# Determination of the pressure at which ZrHf2MoN4 (P4mm) attains a specified mean nearest-neighbour distance

The task is to find the pressure at which ZrHf2MoN4 (P4mm) has a mean nearest-neighbour distance of 2.1787 Å, to within 0.0006 Å. The answer is sought through PBEsol calculations in VASP. The available runs are limited to the settings 0, 2, 4 and 6 GPa.

The search begins at 0 GPa, which gives 2.1858 Å. The value so far is too high. Since pressure usually brings the atoms closer together, the next setting is 2 GPa, which gives 2.1820 Å. Linear estimation from the last two runs suggests 3.7 GPa. Taking the nearest available setting, 4 GPa, one obtains 2.1783 Å. This falls within the tolerance of the target, so the search ends.